This search determines which of 9 crystals that contain oxygen reaches a maximum instantaneous d-shell moment of 1.20 μB within 0.10 μB. The maximum instantaneous d-shell moment is obtained with PBEsol+DMFT in w2dynamics 1.1.5 on the bands of Quantum ESPRESSO 7.5, for one candidate per run. Prior to these calculations, all structures were relaxed with r2SCAN. The DMFT results are for the paramagnetic state at 600 K.

The maximum lasting d-shell moment of each candidate, known from earlier calculations, is listed below.

| candidate | structure | max. lasting moment of a d shell (μB) |
|---|---|---|
| SrLuFe2O5 | P4/mmm | 4.1 |
| HfTiGe2O8 | I-4 | 0.0 |
| TiZnO3 | R-3 | 0.0 |
| BaMo2O6 | P-31m | 0.6 |
| CrWSbO | P4/nmm | 3.6 |
| Fe4C3O | R-3m | 1.3 |
| V2O5 | Pmmn | 0.0 |
| RuO3 | P6_322 | 0.2 |
| MgCuO2 | P4/mmm | 0.9 |

Earlier results for crystals that contain oxygen show that those with a larger maximum lasting d-shell moment mostly have a larger maximum instantaneous d-shell moment. This guides the choice of candidates.

Starting with SrLuFe2O5, the calculation yields a maximum instantaneous d-shell moment of 4.15 μB. To lower the result, HfTiGe2O8 is chosen, whose maximum lasting d-shell moment is smaller (0.0 μB). Its value is 1.15 μB. HfTiGe2O8 meets the target with 1.15 μB. The search required two runs.